**Screening films that contain tungsten by density of states near the Fermi level: a guide for beginners**

Our question is which of 11 films that contain tungsten has a density of states near the Fermi level of 0.557 states/eV per atom, allowing a tolerance of 0.020 states/eV per atom. We calculate the density of states near the Fermi level with PBE in CP2K, one candidate after another. The table below lists the mean nearest-neighbour distance of all candidates, taken from calculations done earlier.

| candidate | crystal structure | film | mean nearest-neighbour distance (Å) |
|---|---|---|---|
| Ta2WPN2(10-10) | – | 9 Å, P at the surface | 2.1353 |
| Ta3W2C5(11-20) | – | 8 Å, W at the surface | 2.1267 |
| K2WCl6(111) | Fm-3m | 11.5 Å | 2.6094 |
| WO2(110) | P4_2/mnm | 14.0 Å | 1.9613 |
| W2Mo(001) | Fmmm | 20.2 Å | 2.7117 |
| NbWO4(010) | – | 11 Å, O at the surface | 1.9664 |
| WMo2(001) | Fmmm | 13.3 Å | 2.6948 |
| WSiGe(001) | Cmcm | 6.9 Å | 2.5441 |
| WN(10-10) | NiAs type | 4.9 Å | 2.1172 |
| WGe2(001) | I4/mmm | 8.2 Å | 2.6991 |
| CoWP(010) | Pnma | 3.8 Å | 2.2979 |

A helpful pattern comes from earlier results for films that contain tungsten: when the mean nearest-neighbour distance is larger, the density of states near the Fermi level is mostly higher too. We use this to decide where to look.

1. Our first choice is CoWP(010). Its density of states near the Fermi level turns out to be 1.032 states/eV per atom.
2. The result is too high. Following our rule, we turn to WO2(110), which has a smaller mean nearest-neighbour distance of 1.9613 Å, and obtain 0.342 states/eV per atom.
3. Estimate by straight line: mean nearest-neighbour distance ≈ 2.0662 Å. Next WN(10-10) (2.1172 Å): 0.423 states/eV per atom.
4. The result is too low. Following our rule, we turn to Ta2WPN2(10-10), which has a larger mean nearest-neighbour distance of 2.1353 Å, and obtain 0.545 states/eV per atom.

So this is the crystal we were looking for, with a result close enough to 0.557 states/eV per atom. The search took four runs.